Finding the biaxial strain in the (100) plane that gives LaNbSi2O8 (I-4m2) a chosen density

The question is this. At which biaxial strain in the (100) plane does the density of LaNbSi2O8 (I-4m2) reach 4.718 g/cm³, within 0.008 g/cm³? We answer it with calculations using PBEsol in VASP. The choice is restricted. Runs are possible at 0, +0.8, +1.6 and +2.4 %, and not at values in between.

A first calculation at 0 % gives 4.883 g/cm³. Here the result is too high. Since stretching a crystal usually lowers its density, we can tell where to look rather than guess. The next run uses +1.6 %, and it yields 4.770 g/cm³.

A linear estimate from the last two runs puts the target at about +2.34 %. The closest setting we can use is +2.4 %, and it gives 4.715 g/cm³. That value is near enough to the target, so we stop after three runs.